The aim is to identify, among 12 crystals of space group R3m, a crystal with a maximum zone-centre phonon frequency without LO shift within 20 cm⁻¹ of 498 cm⁻¹. The maximum zone-centre phonon frequency without LO shift is obtained with PBE in GPAW for a single candidate at a time.

The table below gives, for each candidate, the mean nearest-neighbour distance obtained in earlier calculations.

| candidate | mean nearest-neighbour distance (Å) |
|---|---|
| SrCaTeS | 3.0384 |
| SrLi4TeC | 2.4500 |
| LiBTe2 | 2.3376 |
| AlGaBiAs | 2.5696 |
| ZnGeN2 | 1.8978 |
| AlGaBiSb | 2.7179 |
| HgCdSe2 | 2.6899 |
| NbSiC2 | 1.9674 |
| LiBSe2 | 2.1143 |
| ScTaPd2Sn2 | 2.6883 |
| TaSiC2 | 1.9710 |
| Al2CS | 2.0467 |

Among crystals of space group R3m, a larger mean nearest-neighbour distance has generally gone together with a lower maximum zone-centre phonon frequency without LO shift in earlier results, and the search makes use of this.

The first candidate is ScTaPd2Sn2, for which the maximum zone-centre phonon frequency without LO shift comes out as 219 cm⁻¹. As the result falls short of the target, the next candidate should have a smaller mean nearest-neighbour distance. LiBTe2, with 2.3376 Å, gives 584 cm⁻¹. On a linear estimate from the two most recent results, the target corresponds to a mean nearest-neighbour distance near 2.4202 Å. The closest remaining candidate is SrLi4TeC, at 2.4500 Å. Its result is 486 cm⁻¹. This crystal therefore meets the requirement, and the search ends.